For Cr2CuO4 (spinel), which biaxial strain in the (111) plane gives a density of 5.006 g/cm³ within 0.006 g/cm³? Calculations with PET-OMat-S in UPET 0.3.1 decide. Only the settings -0.75, 0, +0.75 and +1.5 % are available for calculation.

First result, at 0 %, is 5.094 g/cm³. The value so far is too high. Since stretching a crystal usually lowers its density, the next setting is +0.75 %, on the side this indicates. It gives 5.050 g/cm³. A straight line through the last two runs reaches the target at about +1.50 %. The nearest available setting is +1.5 %, which gives 5.010 g/cm³. This is close enough to the target, and the search ends here after three runs.